### The biaxial strain in the (110) plane at which NbAs (I4_1md) reaches a desired density

To find where the density of NbAs (I4_1md) comes to 7.93 g/cm³, within 0.03 g/cm³, we vary the biaxial strain in the (110) plane and calculate each setting with LDA in SIESTA. We can compute the crystal only at -2, -1, 0, +1 and +2 %.

A first calculation at 0 % yields 8.16 g/cm³.

The value so far is too high. Since stretching a crystal usually lowers its density, the next run moves to +2 %, which gives 7.91 g/cm³. That is within the tolerance, so the search stops here.